Which of 13 crystals of space group I-4 has a band gap of 1.2 eV within 0.1 eV? Candidates are calculated one at a time with PBE in SIESTA. The crystal structures were relaxed beforehand with a different method, r2SCAN.

Known mean atomic mass for all candidates:

```
candidate   mean atomic mass (u)
Ga2HgSe4                   93.70
HfSi5N8                    30.78
Zr2NbAlO8                  35.86
GaInHgSe4                 100.15
Pd3As                      98.55
BaSrZrSnO6                 53.09
ScAsO4                     30.65
NaInW2O8                   52.79
HfGe5N8                    46.69
In2HgSe4                  106.59
ScSbO4                     38.45
ScBiO4                     52.99
HfSn5N8                    63.15
```

Within crystals of space group I-4, earlier results link a higher mean atomic mass to a smaller band gap in most cases. The selection relies on this.

Starting with ScAsO4, the calculated band gap is 4.8 eV. The last value is too high. Moving to a higher mean atomic mass, the next candidate is Pd3As, with 98.55 u. It gives 0.0 eV. The last value is too low. Moving to a lower mean atomic mass, the next candidate is Ga2HgSe4, with 93.70 u. It gives 1.2 eV. This is the crystal sought, and the search ends.